This entry searches 10 films that contain aluminium for a work function of 4.57 eV, allowing a deviation of 0.03 eV. Each candidate is calculated separately with PBE+D3(BJ) in CP2K 2026.2. For each of the candidates, the mean nearest-neighbour distance is already known from previous calculations and is shown below.

| candidate | crystal structure | film | mean nearest-neighbour distance (Å) |
|---|---|---|---|
| AlCu(001) | – | 7 Å, Al at the surface | 2.5296 |
| Al3Ag(010) | C2/m | 4.4 Å | 2.7431 |
| Al3CuAg(11-20) | P3m1 | 8.4 Å | 2.5224 |
| Al4Cu(001) | – | 12 Å, Al at the surface | 2.6301 |
| La2Al3In3(0001) | – | 9 Å, In at the surface | 2.9639 |
| AlGaBiAs(11-20) | R3m | 6.5 Å | 2.5488 |
| GaAlSb2(11-20) | R3m | 6.6 Å | 2.6719 |
| Al3InCu(001) | – | 12 Å, In at the surface | 2.6599 |
| LaAl3(0001) | – | 9 Å, Al at the surface | 2.8588 |
| Al3CuSn(001) | – | 12 Å, Sn at the surface | 2.6876 |

Within films that contain aluminium, earlier calculations show that a smaller work function mostly accompanies a larger mean nearest-neighbour distance. Candidates are chosen with this in mind.

The first calculation concerns Al4Cu(001), and the result is 4.24 eV.

A smaller mean nearest-neighbour distance is called for, as the last value was too low. For Al3CuAg(11-20), with a mean nearest-neighbour distance of 2.5224 Å, the calculation gives 4.58 eV.

Its value lies within the tolerance, and this crystal is accordingly the one that was sought. The search required two runs.